## Selection of point defects in crystals that contain gallium by substitution energy

Among 13 point defects in crystals that contain gallium, one is sought whose substitution energy lies within 0.20 eV of 1.50 eV. Candidates are calculated one after the other, using r2SCAN+D4 in the unnamed plane-wave code.

Earlier calculations give the distance to the site's neighbours of each candidate. They are listed below.

```
candidate,crystal structure,defect,mean distance to neighbours (Å)
AlGa3In2N6,P3m1,"C-doped, cell of 36 atoms",1.9785
AlGaBAs3,P3m1,"Zn-doped, cell of 54 atoms",2.3754
Ca2Ga2O5,Ima2,"P-doped, cell of 36 atoms",2.3148
Ga2TeSe2,I4_1md,"Sb-doped, cell of 30 atoms",2.6263
Ga2CuAsSe2,I-4m2,"Br-doped, cell of 30 atoms",2.6594
GaN,zinc blende,"Br-doped, cell of 32 atoms",2.5466
GaS,R-3m,"As-doped, +2.4% biaxial strain in the (0001) plane, cell of 64 atoms",2.4097
Ga2S3,Cc,"Sb-doped, cell of 40 atoms",2.5850
GaSe,P-6m2,"Li-doped, cell of 32 atoms",2.6128
Ga3InSe3S,P3m1,"P-doped, cell of 32 atoms",2.3171
Th2Ga,I4/mcm,"Si-doped, cell of 24 atoms",3.1094
Ga3InSeS3,P3m1,"P-doped, cell of 32 atoms",2.2980
AlGaInP3,P3m1,"Cd-doped, +1% biaxial strain in the (0001) plane, cell of 24 atoms",2.5200
```

Within point defects in crystals that contain gallium, the substitution energy is mostly lower where the distance to the site's neighbours is larger. Earlier results show this trend. It guides which candidate comes next.

The search starts with Zn-doped AlGaBAs3. The result is 0.69 eV.

The value falls short. Moving to a smaller distance to the site's neighbours, the next candidate is P-doped Ga3InSeS3 (2.2980 Å). It gives 1.68 eV.

That is close enough to 1.50 eV. This crystal is the one looked for.